Task: among 11 crystals that contain magnesium, find one with an elastic constant C11 of 72 GPa ± 7 GPa. Each candidate is calculated separately with SevenNet-0 in SevenNet. The formation energy of each candidate is known from earlier calculations:

| candidate | structure | formation energy (eV/atom) |
|---|---|---|
| MgZnCdO3 | P3m1 | −1.67 |
| Mg2ZnCd2Te5 | R3m | −0.65 |
| Mg2GeSnO6 | R3 | −2.13 |
| MgPbSe2 | R-3m | −0.88 |
| MgZn2GeO4 | P-42m | −1.53 |
| Mg2SiSnP4 | I-4 | −0.38 |
| MgO | wurtzite | −2.65 |
| LiMg5O3F5 | R3m | −3.01 |
| MgTe | zinc blende | −0.90 |
| MgHg5Se3S3 | P3m1 | −0.36 |
| MgZnCd2O4 | R3m | −1.50 |

Guide for the choice: in earlier results for crystals that contain magnesium, the elastic constant C11 was mostly lower where the formation energy was higher.

We start with Mg2GeSnO6 and obtain 286 GPa.

Since that is too high, MgHg5Se3S3, with a higher formation energy of −0.36 eV/atom, is next. Result: 61 GPa.

A straight line through the last two results gives a target formation energy of about −0.45 eV/atom. Mg2SiSnP4, at −0.38 eV/atom, is the closest one left and yields 94 GPa.

Outcome after three runs: no hit. The expected range for the formation energy is −0.38 eV/atom to −0.36 eV/atom, and no candidate left untried lies in it. The value for MgHg5Se3S3 came closest, at 61 GPa.